Ge2SeS (Pm): vary biaxial strain in the (001) plane until the minimum direct gap is 1.431 eV (tolerance 0.008 eV). Calculated with r2SCAN+rVV10 using VASP 6.6.1. Runs are available only at 0, +1, +2 and +3 %.

Run 1, at 0 %: 1.149 eV. Result of the first run is below the target. That run already sat at the limit of the range, so the search can only move one way. +1 % gives 1.333 eV. A line through the last two results gives about +1.5 %. Nearest setting is +2 %, result 1.405 eV. Still short of the target. Further on at +3 % gives 1.426 eV. That meets the tolerance. No further runs needed.

The runs so far are listed below in chronological order.

```
strain (%)  minimum direct gap (eV)
0                             1.149
1                             1.333
2                             1.405
3                             1.426
```